**Finding the strain along [111] under uniaxial stress that gives GaP (zinc blende) the wanted phonon-limited hole mobility at 300 K along the stress**

Here the target is a phonon-limited hole mobility at 300 K along the stress of 124.0 cm²/(V s) for GaP (zinc blende), within 4.0 cm²/(V s), and the quantity we vary is the strain along [111] under uniaxial stress. Calculations are done with r2SCAN in VASP 6.6.1. The mobility also draws on other calculations: HSE06 bands from VASP, and GGA electron–phonon couplings from Quantum ESPRESSO. Keep in mind that calculations are available only at -2, -1, 0, +1 and +2 %, so the answer has to be one of these settings.

The first run, at 0 %, gives 246.0 cm²/(V s). The value is above the target. With only one point we cannot yet tell the direction, so we try +2 %, which gives 123.6 cm²/(V s). This meets the target of 124.0 cm²/(V s) within the tolerance, so no further runs are needed. An interpolation between the calculated points puts the exact value of 124.0 cm²/(V s) at roughly +1.99 %.